At which biaxial strain in its plane does the film height of ZnCdCl4 (single layer) come to 2.78 Å, within 0.01 Å? The search answers this with PET-OMat-S calculations in UPET. Calculations are available only at 0, +0.5, +1 and +2 %.

At 0 %, the first run gives 2.85 Å.
The first run used an extreme setting. Its value was too high. Only settings on one side remain. The next run uses +1 %. It gives 2.81 Å.
A linear estimate gives about +1.75 %. The run is made at +2 %, as close as the settings allow. The result is 2.76 Å.
The search ends without a match. The results for the adjacent settings +1 % and +2 % bracket the target of 2.78 Å. Both miss the tolerance. The nearer result is 2.76 Å, from +2 %. A straight line between them crosses the target at about +1.60 %.